Here is a search problem. Which of these 10 crystals that contain zinc has a volume per atom of 14.001 Å³ to within 0.500 Å³? We answer it with GPAW at the PBEsol level, one candidate after another. We already know the mean atomic mass of every candidate, as listed below.

| candidate | mean atomic mass (u) |
|---|---|
| HfZn4SiO8 (I-4) | 42.6 |
| Zn3TeSeS (P3m1) | 72.5 |
| ZnNi (R-3m) | 62.0 |
| Lu6ZnSnC2 (P4/mmm) | 125.8 |
| ZrTiZn2O6 (R3) | 36.6 |
| MgZn2CdSeS3 (Cm) | 55.3 |
| ZnSiO3 (Imm2) | 28.3 |
| Li4ZnGa3Ag8 (Pm-3m) | 72.8 |
| Zn2TeS (P-4m2) | 72.6 |
| ZnSe (P6_3mc) | 72.2 |

For crystals that contain zinc, earlier results show the mean atomic mass and the volume per atom mostly rising together, so a higher mean atomic mass suggests a larger volume per atom. That guides our choice.

Our first calculation is for ZnSiO3, and it gives a volume per atom of 8.805 Å³.

Being below the target, the result points to a higher mean atomic mass. For MgZn2CdSeS3 (mean atomic mass 55.3 u), the calculation gave 22.117 Å³.

The last two results define a straight line that meets the target at a mean atomic mass of around 38.8 u. The nearest remaining crystal is ZrTiZn2O6 (36.6 u), which gives 11.295 Å³.

From the last two results, a straight line points to a mean atomic mass of about 41.3 u. Among those left, HfZn4SiO8 is closest with 42.6 u. The calculation gives 12.422 Å³.

At this point the exercise has a clear outcome. Following the rule, the wanted crystal should have a mean atomic mass from 42.6 u to 55.3 u, but no untried candidate lies in that interval. Of the crystals we did compute, HfZn4SiO8 came nearest, with 12.422 Å³. In all, the search took four runs.